Reaching a chosen density in W3MoSe4S4 (P3m1) by adjusting the biaxial strain in the (0001) plane

This work finds, by PBE+D3(BJ) calculations with VASP, the biaxial strain in the (0001) plane for which the density of W3MoSe4S4 (P3m1) equals 8.29 g/cm³ to within 0.02 g/cm³. Within this study, simulations are restricted to -3, -2, -1 and 0 %.

The first run, at 0 %, gives 8.14 g/cm³. Physical reasoning sets the next step: stretching a crystal usually lowers its density. As the value is too low, the search continues at -2 % and obtains 8.41 g/cm³. A straight line through the last two runs reaches the target near -1.1 %. The nearest available setting, -1 %, gives 8.28 g/cm³. Agreement with the target of 8.29 g/cm³ is within the tolerance, which concludes the search after three runs.

Below, the runs appear in the order in which they were made.

```json
[
  {"strain (%)": 0, "density (g/cm³)": 8.14},
  {"strain (%)": -2, "density (g/cm³)": 8.41},
  {"strain (%)": -1, "density (g/cm³)": 8.28}
]
```